Selecting among films with (111) faces by work function

Using r2SCAN in the unnamed plane-wave code, the work function was computed candidate by candidate to find, among 12 films with (111) faces, one at 4.9 eV within 0.1 eV. Earlier calculations had provided the mean nearest-neighbour distance for every candidate, as summarised in the following table.

```
candidate,crystal structure,film,mean nearest-neighbour distance (Å)
Cu9Ag6Au5(111),–,"11 Å, Ag at the surface",2.613
YB6(111),Pm-3m,9.3 Å,1.799
TiGa3(111),Cu3Au type,6.8 Å,2.728
Al3In2(111),–,"12 Å, In at the surface",2.834
Ti3Ag(111),Cu3Au type,4.7 Å,2.750
VIr3(111),Cu3Au type,6.6 Å,2.613
In(111),bcc,4.3 Å,3.267
Cu3Au(111),Cu3Au type,12.9 Å,2.600
CoSi2(111),fluorite,12.3 Å,2.281
HfRh3(111),Cu3Au type,6.7 Å,2.708
Ti3Au(111),Cu3Au type,13.9 Å,2.843
GdPt3(111),Cu3Au type,11.8 Å,2.872
```

Earlier results for films with (111) faces showed that those with a larger mean nearest-neighbour distance mostly had a smaller work function. This trend guided the choice of candidates.

First, 5.2 eV was obtained for CoSi2(111).

As the result was too high, Cu3Au(111) followed, with a larger mean nearest-neighbour distance of 2.600 Å. It gave 4.9 eV.

This value fell within the tolerance, so the crystal was accepted and the search was concluded.